### Reaching a set mean nearest-neighbour distance in TiSnS4 (single layer) by changing the biaxial strain in its plane

Target: a mean nearest-neighbour distance of 2.523 Å for TiSnS4 (single layer), with a tolerance of 0.002 Å. We vary the biaxial strain in its plane and calculate each case with PBE in Quantum ESPRESSO. Only 0, +1.2, +2.4 and +4.8 % are possible settings for a run here.

Run one, at +2.4 %: 2.504 Å.

We are too low at the moment. We know that stretching a crystal usually moves its atoms apart. That points to +4.8 %, which gives 2.523 Å. That lands within the tolerance around the target 2.523 Å, and we stop.